**The work function of NbN (WC type) as a function of thickness of a film with (11-20) faces**

To establish the thickness of a film with (11-20) faces that gives NbN (WC type) a work function of 4.129 eV, within 0.003 eV, a series of PBEsol calculations is run in Quantum ESPRESSO 7.5. Calculations are available only at 4.4, 7.3, 10.3 and 13.2 Å.

A first calculation at 7.3 Å yields 4.121 eV.

Since the result falls short of the target and the direction of the dependence is not yet known, a further run follows at 10.3 Å. The result there is 4.128 eV. This meets the target of 4.129 eV. The search ends at 10.3 Å, with 4.128 eV, after two runs.